### Finding the biaxial strain in the (0001) plane that gives CsRbMg2Cl6 (P-6m2) its target density

This memo tracks a search: for CsRbMg2Cl6 (P-6m2), what biaxial strain in the (0001) plane brings the density to 2.881 g/cm³ within 0.008 g/cm³? Each run uses MACE-MPA-0 in MACE. We can run the calculations at -3, -2, -1 and 0 % and at no other settings.

Starting point: −2 %, which gives 2.825 g/cm³. So far the result is too low. We know that stretching a crystal usually lowers its density, so that points to −3 % as the next setting. It gives 2.877 g/cm³. Good enough: it is inside the tolerance band around 2.881 g/cm³, so no further runs are needed.